The phonon-limited electron mobility at 300 K normal to the strained plane of MgZnSe2 (P3m1) as a function of biaxial strain in the (0001) plane

At which biaxial strain in the (0001) plane the phonon-limited electron mobility at 300 K normal to the strained plane of MgZnSe2 (P3m1) reaches 457.50 cm²/(V s), within 2.00 cm²/(V s), is determined below by a series of PBEsol calculations in Quantum ESPRESSO 7.5. Mobilities combine HSE06 bands (VASP) with GGA electron–phonon couplings (Quantum ESPRESSO). The available runs are restricted to the settings -1.5, -1, -0.5 and 0 %.

The first run, at 0 %, gives 410.78 cm²/(V s). Because the initial run was made at the extreme setting and its value was too low, the search could continue in one direction only. At −0.5 % the value is 431.80 cm²/(V s). A straight line through the last two runs reaches the target at about −1.11 %. The nearest available setting is −1 %, which gives 443.54 cm²/(V s). A linear estimate from the last two runs places the target near −1.59 %. The closest setting available, −1.5 %, yields 456.37 cm²/(V s). This meets the target within the tolerance, and the search is concluded.

Listed in chronological order, the runs were as follows.

```
strain (%)  phonon-limited electron mobility at 300 K normal to the strained plane (cm²/(V s))
0                                                                                       410.78
−0.5                                                                                    431.80
−1                                                                                      443.54
−1.5                                                                                    456.37
```